Picking a crystal by band gap among crystals that contain chlorine

The question is which of 10 crystals that contain chlorine has a band gap of 1.44 eV, within 0.20 eV. I calculated the band gap with PBEsol in Quantum ESPRESSO, one candidate at a time.

These are the formation energy values from earlier calculations, one per candidate:

```
candidate,structure,formation energy (eV/atom)
Ba2CuI2Cl4,I4/mmm,-1.6686
Hg2PCl,R3m,-0.1386
BaSrNCl,R3m,-1.4802
CsRbBa2Cl6,P4/mmm,-2.2682
Cs2BrCl,P4/mmm,-1.9578
Cs2AlInCl6,Fm-3m,-1.6719
K4ClF3,Pm-3m,-2.4452
Cs2LiAgCl4,P4mm,-1.6129
Cs4N3Cl3,Cm,-0.9346
Cs2Pb2BrCl5,Cmmm,-1.5348
```

Earlier results for crystals that contain chlorine show that a higher formation energy mostly goes with a smaller band gap, so that's a useful guide for picking the next candidate.

First up: Cs2AlInCl6, with a band gap of 2.61 eV. That's above the target. Next is BaSrNCl, whose formation energy is higher at -1.4802 eV/atom, and it gives 1.46 eV. This crystal fits 1.44 eV, which means the search is over after two runs.